Calculations with r2SCAN in the unnamed plane-wave code are used to find the biaxial strain in the (001) plane at which TiO2 (P4_2/mnm) has an electronic permittivity of 7.018. A deviation of up to 0.004 is accepted. The available settings are -1, -0.5, 0, +0.5 and +1 %, and no others can be run.

At 0 %, the first value is 6.997.

The value lies below the target. Since the direction is not yet known, a second run follows at +1 %. It gives 6.952.

A linear estimate from the last two runs points to about -0.47 %. The closest setting on offer is -0.5 %. It gives 7.017.

This is within the tolerance. The search is complete.